### Searching crystals with the rock-salt structure for the desired minimum direct gap

Which of 12 crystals with the rock-salt structure has a minimum direct gap of 1.8 eV, within 0.2 eV? The candidates were calculated one at a time with AM05 in Quantum ESPRESSO 7.5 to answer this. For each candidate, the mean nearest-neighbour distance is already known from previous calculations and is shown below.

```
candidate  mean nearest-neighbour distance (Å)
BaTe                                      3.50
SrO                                       2.57
BaS                                       3.19
GaN                                       2.11
CaS                                       2.83
MgS                                       2.60
MgTe                                      2.96
BaSe                                      3.30
CsF                                       3.02
PbS                                       2.96
PbSe                                      3.06
MgO                                       2.11
```

The choice of candidates was guided by a trend seen earlier for crystals with the rock-salt structure: where the mean nearest-neighbour distance is larger, the minimum direct gap is mostly smaller.

The search begins with CsF, which gives a minimum direct gap of 5.8 eV. To bring the value down, the search moves to a larger mean nearest-neighbour distance and takes BaTe (3.50 Å), which gives 1.9 eV. This is the crystal that was sought, and the search ends here.